The aim is to identify which of 16 films that contain silicon has an electron affinity of 3.33 eV, within 0.10 eV. The electron affinity is calculated for one candidate at a time with HSE06@PBE in GPAW 26.7.0. All structures were relaxed beforehand with PBEsol, and these geometries were kept for the present calculations. The table below lists the band gap of the candidates, as determined in earlier calculations.

```
candidate,crystal structure,film,band gap (eV)
Si3GeCl(010),–,"13 Å, H-capped, Cl at the surface",1.09
ZrSiO4(100),I-4m2,7.4 Å,4.91
Al2SiGeO7(010),Cm,11.8 Å,4.78
Si2CN4(010),P2_1/m,5.5 Å,3.83
SiO2(0001),–,"13 Å, O at the surface",5.72
Si2Sn(11-20),P3m1,"4.1 Å, H-capped",2.68
Si5S2O8(100),–,"10 Å, S at the surface",1.66
Si2N2O(110),Cmc2_1,18.8 Å,5.29
HfSiC2(11-20),P3m1,8.2 Å,1.14
Lu2Si2O7(110),C2/m,10.6 Å,5.93
GeSiC2(11-20),R3m,"7.9 Å, H-capped",3.11
Si2As2O(010),Cmc2_1,12.6 Å,1.14
Si7S2O12(0001),–,"13 Å, S at the surface",4.29
Si2Ge2F(010),–,"13 Å, H-capped, F at the surface",0.91
Si2Ge2Br(010),–,"13 Å, H-capped, Br at the surface",0.88
Si2Ge(11-20),P-3m1,"3.9 Å, H-capped",2.78
```

In earlier results for films that contain silicon, the band gap and the electron affinity mostly move in opposite directions: a larger band gap goes with a smaller electron affinity. This trend is used in selecting the next candidate. A first calculation for Si2Ge2Br(010) gave an electron affinity of 4.62 eV. As the last result is too high, GeSiC2(11-20), with a larger band gap (3.11 eV), was calculated next and gave 2.29 eV. Joining the last two results by a straight line, the target corresponds to a band gap of approximately 2.11 eV. The calculation for Si5S2O8(100), the nearest remaining candidate at 1.66 eV, gave 3.34 eV. This is within the tolerance of the target, so this crystal is the one sought, and the search was ended after three runs.